### Searching crystals that contain oxygen for a given elastic constant C33

This search goes through 11 crystals that contain oxygen for an elastic constant C33 of 341.9 GPa, within 9.0 GPa. MACE-MPA-0+D3(BJ) calculations in MACE treat one candidate at a time. Earlier calculations give the volume per atom of each candidate:

\begin{tabular}{lr}
\hline
candidate & volume per atom (Å³) \\
\hline
NaNbO3 (R-3) & 13.01 \\
Ga2InBiO6 (R3) & 11.74 \\
SiO2 (R32) & 16.10 \\
Al3InO6 (R3) & 9.52 \\
ZnPb3O4 (I4mm) & 18.65 \\
YInCO (P6\_3mc) & 16.10 \\
ScInO3 (R3c) & 12.39 \\
Zr2HfSiO8 (I-4) & 10.85 \\
La5YO9 (P3m1) & 15.69 \\
InO (I4/mmm) & 18.61 \\
ScBiSeO2 (I4mm) & 16.45 \\
\hline
\end{tabular}

For crystals that contain oxygen, earlier results link a larger volume per atom to a lower elastic constant C33 in most cases, which helps pick the next candidate. Starting with ZnPb3O4 gives 30.3 GPa. Below the target. Al3InO6 has a smaller volume per atom, 9.52 Å³, and gives 344.7 GPa. The result lies within the tolerance, so this is the crystal being sought.